Finding the share of Zr replaced by Ta that gives Zr3HfO8 (I-42m) a chosen formation energy

The question is which share of Zr replaced by Ta brings the formation energy of Zr3HfO8 (I-42m) to -3.536 eV/atom, within 0.040 eV/atom. Runs with MACE-MPA-0 in MACE 0.3.16 are used to find it. The calculations are available only at the following settings: 0, 33.3, 66.7 and 100 %.

The search begins at 100 %, which gives -2.809 eV/atom. The first run was made at an extreme setting. Its result was too high. This left only the settings on one side as candidates. The next choice was 66.7 %, which gave -3.094 eV/atom. Following a straight line through the two latest results, the target should lie near 15 %. The run is made at 0 % and yields -3.537 eV/atom. With this result, the target of -3.536 eV/atom is met within the tolerance. The search is complete.